Which of 11 point defects in crystals that contain selenium has a change in volume per atom of −1.96 %, within 0.20 %? The change in volume per atom is calculated with PBE+D3(BJ) in VASP, one candidate at a time. Earlier calculations give the following values of distance to the site's neighbours for the candidates:

```
candidate   crystal structure                                           defect  mean distance to neighbours (Å)
Al4Te2SeS                P3m1                       Ge-doped, cell of 32 atoms                            2.542
CrMoSe2S2                P3m1                                            25% I                            2.835
HfSeS                    P3m1                        P-doped, cell of 27 atoms                            2.542
Pt3Se4S2                P-3m1                       Ga-doped, cell of 36 atoms                            2.564
W4TeSe7                  P3m1                       Sb-doped, cell of 36 atoms                            2.756
NbInTe2Se2               P2/m                        S-doped, cell of 24 atoms                            2.574
HfSe2               CdI2 type  12.5% P, −3% biaxial strain in the (0001) plane                            2.540
Sn3Se2S4                P-3m1                       Al-doped, cell of 36 atoms                            2.479
Sb2Te2Se                   Cm                                            25% I                            3.225
BiSbSe3                  Pnma                                           25% Sn                            2.989
Hf4Te5Se3                P3m1                       Sb-doped, cell of 36 atoms                            2.898
```

Earlier results for point defects in crystals that contain selenium show that a larger distance to the site's neighbours mostly goes with a larger change in volume per atom. This guides the choice among the candidates. The search starts with Sb-doped W4TeSe7, whose change in volume per atom comes out as 0.45 %. This is too high, so a crystal with a smaller distance to the site's neighbours comes next: Al-doped Sn3Se2S4, with 2.479 Å. It gives −3.42 %. By a straight line through the last two results, the target lies at a distance to the site's neighbours of about 2.584 Å. S-doped NbInTe2Se2 (2.574 Å) is nearest and yields −1.35 %. The result is too high, so HfSe2 with 12.5% P follows, with a smaller distance to the site's neighbours of 2.540 Å. It yields −1.90 %. The value falls inside the tolerance, so the search stops with this crystal.